For TiS2 (CdI2 type), the question was at which biaxial strain in the (0001) plane its density would equal 3.546 g/cm³, to within 0.010 g/cm³. Runs with PBE+D3(BJ) in VASP were made to answer it. Only the settings -1.5, 0, +1.5 and +3 % were available for the runs.

A first run was made at 0 % and gave 3.458 g/cm³.
Because stretching a crystal usually lowers its density, and the value obtained so far was too low, the appropriate next setting was -1.5 %. It gave 3.542 g/cm³.
The result lay within the tolerance of the target, so the search for 3.546 g/cm³ was complete after two runs.